This search covered 12 crystals of space group I-42m and sought an effective electron mass of 0.414 mₑ, within 0.030 mₑ. Each candidate was calculated individually with PBEsol using the unnamed code. The minimum direct gap of each candidate, known from earlier calculations, is listed below.

| candidate | minimum direct gap (eV) |
|---|---|
| Zn4TeSe2S | 1.296 |
| SrZrAl2O6 | 2.847 |
| Zn2GaCuS4 | 1.282 |
| NaMg2AlTe4 | 2.153 |
| Be2InCuS4 | 1.632 |
| Zn2AlAuTe4 | 0.740 |
| Be2AlCuS4 | 2.320 |
| Mg2AlAgSe4 | 1.733 |
| ScGaCu2S4 | 1.173 |
| KHf2BiO6 | 2.469 |
| ZrHf3O8 | 4.394 |
| BaNa2SiSe4 | 2.175 |

Previous results on crystals of space group I-42m showed the minimum direct gap and the effective electron mass mostly rising together, those with a larger minimum direct gap having a larger effective electron mass. This guided the search.

The first candidate was NaMg2AlTe4, with a calculated effective electron mass of 0.179 mₑ.

The value lay below the target, and the search moved to a larger minimum direct gap. The candidate SrZrAl2O6, with a minimum direct gap of 2.847 eV, gave 1.278 mₑ.

A linear estimate from the last two results indicated a minimum direct gap of about 2.301 eV. The nearest remaining candidate, Be2AlCuS4 (2.320 eV), yielded 0.422 mₑ.

This value fell within the tolerance, so the crystal was accepted and the search was concluded.